We want to find the biaxial strain in the (001) plane at which LaSe (rock salt) attains a Drude plasma energy of 5.456 eV, to within 0.007 eV. This is done with a series of calculations using PBEsol in the unnamed plane-wave code. In answering it, we can draw only on calculations at 0, +0.5, +1 and +1.5 %, the settings at which runs are possible.

We begin at 0 %, where the calculation yields 5.494 eV. An extreme setting was used for the first run, and the value it produced is too high. This leaves settings on one side only, and the natural next step is +1 %. That run gives 5.407 eV.

If the last two results are joined by a straight line, the target falls at about +0.44 %. The closest setting on offer is +0.5 %, which gives 5.454 eV. With this result inside the tolerance, the search stops, having taken three runs in total.